This section follows a search through 8 crystals of space group Fd-3m for a longitudinal speed of sound of 4.517 km/s, with a tolerance of 0.100 km/s, where each candidate was calculated in turn with PBEsol in GPAW 26.7.0.

Known from earlier work, the mean nearest-neighbour distance of each candidate appears in the table below.

| candidate | mean nearest-neighbour distance (Å) |
|---|---|
| Ge3N4 | 1.9302 |
| CsAlO2 | 2.1677 |
| LiAl | 2.7455 |
| RbAlO2 | 2.1482 |
| LiZn | 2.6296 |
| Lu2Zr2O7 | 2.1131 |
| Lu2Si2O7 | 1.8865 |
| Al2Si2O7 | 1.8120 |

For crystals of space group Fd-3m, previous results indicate that the longitudinal speed of sound is mostly lower when the mean nearest-neighbour distance is larger, and the search made use of this.

The first calculation, for Lu2Zr2O7, gives a longitudinal speed of sound of 6.258 km/s. The value is too high, which points to a crystal with a larger mean nearest-neighbour distance, and LiZn, whose mean nearest-neighbour distance is 2.6296 Å, yields 4.534 km/s. This is the crystal the search was looking for, so no further candidates were examined.